Matching a target ionisation energy within films with (010) faces

Using HSE06 in VASP 6.6.1, we compute the ionisation energy of 12 films with (010) faces one by one until a candidate reaches 5.04 eV within 0.06 eV. Before computing these values, we optimize the structures with PBEsol.

For each candidate, the band gap is known from earlier calculations, as the following table shows.

| candidate | crystal structure | film | band gap (eV) |
|---|---|---|---|
| Cu2GeS3(010) | Cc | 16.7 Å | 1.4 |
| Al2In2PN3(010) | Cm | 5.3 Å | 1.9 |
| Ru2Te3Se(010) | – | 13 Å, Se at the surface | 0.8 |
| AlIn2SbAs2(010) | Imm2 | 6.5 Å | 0.5 |
| Ge3TeSeS(010) | Cm | 4.0 Å | 1.5 |
| ZnCdSe2(010) | Cm | 8.3 Å | 2.8 |
| SiGe3(010) | Imm2 | 19.6 Å, H-capped | 0.9 |
| CsPbBr3(010) | Pnma | 6.8 Å | 4.4 |
| ZrTiO4(010) | Pc | 14.9 Å | 4.7 |
| Ge3Te2S(010) | Cm | 6.1 Å | 0.8 |
| Al4AsP3(010) | Cm | 9.8 Å | 1.6 |
| GaCuSeS(010) | Cc | 7.7 Å | 2.4 |

For films with (010) faces, a larger band gap mostly goes with a higher ionisation energy in earlier results. We use this trend to choose the next candidate.

We start with ZrTiO4(010) and obtain an ionisation energy of 8.20 eV.

The value exceeds the target. We therefore choose AlIn2SbAs2(010), whose band gap is smaller at 0.5 eV, and obtain 5.03 eV.

The crystal thus meets the target of 5.04 eV, and no further candidate is needed.